Goal: find the isotropic strain at which ZnS (wurtzite) has an energy above the undeformed crystal of 7 meV/atom (±2 meV/atom). All runs used LDA in the unnamed plane-wave code. Runs are only available at -3, -2.4, -1.8, -1.2 and -0.6 %.

At -0.6 % the result is 2 meV/atom.
Since the energy rises as the crystal is deformed further and the value so far is too low, -1.2 % is the next setting to try. It gives 7 meV/atom.
-1.2 % does it, with 7 meV/atom against the target of 7 meV/atom. Total: two runs.